### Finding the biaxial strain in the (001) plane that gives Ba4Sn5PbO15 (P4/mmm) a chosen minimum direct gap

The task is to find the biaxial strain in the (001) plane at which the minimum direct gap of Ba4Sn5PbO15 (P4/mmm) reaches 0.765 eV, within 0.030 eV. Calculations with PBE in VASP 6.6.1 answer it. Only -2, -1, 0, +1 and +2 % can be used. Other settings are not available for runs.

First run: at 0 %, the value is 1.043 eV.
The value is too high. With only one run, the right direction is unclear. The second run, at +1 %, gives 0.902 eV.
The last two runs suggest, on a straight line, a setting of about +2.0 %. The nearest available one is +2 %. At +2 %, the value is 0.761 eV.
This lies within the tolerance. The search took three runs.